Among 9 crystals of space group Cmc2_1, the task is to find a crystal whose mean nearest-neighbour distance is 2.82 Å to within 0.03 Å. The mean nearest-neighbour distance is calculated with PET-OMAD-S, in UPET, candidate by candidate.

The table gives the known mean atomic mass for every candidate.

```
candidate,mean atomic mass (u)
Cd2HgTe3,134.70
Ga2O3,37.49
BaSrCuP2,70.09
Mg2ZnSe2S,50.67
InB2N3,29.74
AlGa2N3,34.74
In3AsP2,80.22
MoP2,52.63
LaTaO4,63.98
```

Among crystals of space group Cmc2_1, a higher mean atomic mass has mostly gone with a larger mean nearest-neighbour distance in earlier results. The choice follows this.

Candidate one is Mg2ZnSe2S: 2.41 Å. Below target. Next is In3AsP2, whose mean atomic mass is higher, at 80.22 u. It returns 2.56 Å. A straight line through the last two results puts the target at a mean atomic mass of about 131.44 u. Of those left, Cd2HgTe3 comes nearest (134.70 u) and gives 2.81 Å. That matches the target of 2.82 Å within the tolerance, so this is the crystal looked for, found after three runs.